# The biaxial strain in the (110) plane required for a chosen density in TiCdCu2S4 (I-42m)

Our task is to locate the biaxial strain in the (110) plane that brings the density of TiCdCu2S4 (I-42m) to 4.51 g/cm³, within 0.01 g/cm³, by means of PBEsol calculations in the unnamed plane-wave code. Only the settings -2.25, -1.5, -0.75 and 0 % may be used for runs. Intermediate values are not accessible.

We begin at -0.75 %, which yields 4.45 g/cm³.

As the value found so far is too low and stretching a crystal usually lowers its density, the search continues with -1.5 %. The result at this setting is 4.48 g/cm³.

A linear estimate from the last two results places the target near -2.25 %. We therefore run at -2.25 %, the nearest setting available, and obtain 4.51 g/cm³.

This value is close enough to 4.51 g/cm³, and the search is complete after three runs.